Sought: one of 11 crystals of space group P3 with a formation energy of -0.5409 eV/atom, within 0.0400 eV/atom. Candidates are calculated one at a time with PBEsol in VASP 6.6.1. The following table gives the known mean atomic mass of each candidate.

```json
[
  {"candidate": "MgZnCdHgS4", "mean atomic mass (u)": 66},
  {"candidate": "Si6Ge2Sn3C", "mean atomic mass (u)": 57},
  {"candidate": "Ta3V3C2N", "mean atomic mass (u)": 82},
  {"candidate": "AlGa4InN6", "mean atomic mass (u)": 42},
  {"candidate": "Al5GaAsPN4", "mean atomic mass (u)": 31},
  {"candidate": "Ta3Nb2CrN6", "mean atomic mass (u)": 72},
  {"candidate": "Hf4Ta5MoSi6", "mean atomic mass (u)": 118},
  {"candidate": "Ti2GeSnO8", "mean atomic mass (u)": 35},
  {"candidate": "Zn2Cd2TeSe2S", "mean atomic mass (u)": 84},
  {"candidate": "Na3S2O", "mean atomic mass (u)": 25},
  {"candidate": "K3NaTeSeO6", "mean atomic mass (u)": 37}
]
```

For crystals of space group P3, earlier results link a higher mean atomic mass to a higher formation energy in most cases. The choice follows this rule. For Ta3V3C2N, the first candidate, the formation energy is -0.7197 eV/atom. The value lies below the target, so Zn2Cd2TeSe2S is chosen for its higher mean atomic mass, 84 u. It yields -0.5478 eV/atom. This is within the tolerance, and the search stops at this crystal after two runs.